## Screening films that contain iridium for a target density of states near the Fermi level

For 14 films that contain iridium, the density of states near the Fermi level is calculated with PBE in CP2K 2026.2, candidate by candidate, until one reaches 1.656 states/eV per atom within 0.050 states/eV per atom.

The following table lists the mean nearest-neighbour distance for each candidate, taken from earlier calculations.

```
candidate           crystal structure                     film  mean nearest-neighbour distance (Å)
Ni2PtIrSi4(010)                     –  12 Å, Pt at the surface                                2.342
Ir2GeO6(001)                        –  10 Å, Ge at the surface                                1.884
Ti2AlIr2Si3(010)                    –   9 Å, Al at the surface                                2.415
NiPd2IrGe2(010)                P2_1/m                    7.5 Å                                2.450
PtIr3(010)                       Pmmn                    7.7 Å                                2.676
Ni3Pd5Ir2Ge10(100)                  –   9 Å, Ir at the surface                                2.460
PdIrGe(100)                    P4/nmm                    7.8 Å                                2.497
PdIr(110)                      P4/mmm                    3.9 Å                                2.586
Pd2Ir(010)                       Cmmm                   17.4 Å                                2.710
NiIrGe(001)                    P4/nmm                    6.1 Å                                2.585
Zr2Cd3Ir3(111)                      –   9 Å, Cd at the surface                                2.693
TiIrO4(010)                    P2_1/c                    9.7 Å                                1.911
Ir5S2O8(100)                        –   11 Å, S at the surface                                2.005
IrO2(001)                      rutile                    7.9 Å                                1.932
```

Among films that contain iridium, a larger mean nearest-neighbour distance mostly goes with a higher density of states near the Fermi level, according to earlier results. This guides the choice of candidates.

The first candidate is Ni3Pd5Ir2Ge10(100), with a density of states near the Fermi level of 0.534 states/eV per atom. Too low. The next candidate, Pd2Ir(010), has a larger mean nearest-neighbour distance of 2.710 Å and gives 1.669 states/eV per atom. This crystal meets the target of 1.656 states/eV per atom, found after two runs.